**Candidates for a target maximum zone-centre phonon frequency without LO shift among crystals of space group P3m1**

This memo records a search among 10 crystals of space group P3m1 for a maximum zone-centre phonon frequency without LO shift of 210 cm⁻¹ within 10 cm⁻¹, calculating one candidate at a time with PBEsol in GPAW 26.7.0. Known bulk moduli of the candidates, from earlier calculations, are as follows.

```
candidate,bulk modulus (GPa)
Al2InBi3,41.02
CuAgBr2,42.65
HgCdSe2,51.84
InAlN2,163.33
LaYO3,133.14
AlInAsP,69.26
In2CS,75.14
AlGeP,80.08
CaMgTe2,30.10
Zn2PI,32.29
```

Among crystals of space group P3m1, bulk modulus and maximum zone-centre phonon frequency without LO shift mostly rise together in earlier results: a higher bulk modulus goes with a higher maximum zone-centre phonon frequency without LO shift. The search uses this.

CuAgBr2 is calculated first. Its maximum zone-centre phonon frequency without LO shift is 175 cm⁻¹. The result is below the target, so the next candidate has a higher bulk modulus: HgCdSe2, at 51.84 GPa. It gives 182 cm⁻¹. From a straight line through the two latest results, the target corresponds to a bulk modulus of about 88.60 GPa. The next candidate is AlGeP, at 80.08 GPa, with a result of 432 cm⁻¹. Since the value exceeds the target, AlInAsP is chosen next for its lower bulk modulus of 69.26 GPa. Result: 381 cm⁻¹. The bulk modulus window set by the results and the search rule, 51.84 GPa to 69.26 GPa, contains no untried candidate, so the search ends without a match. The closest result was for HgCdSe2, which gave 182 cm⁻¹.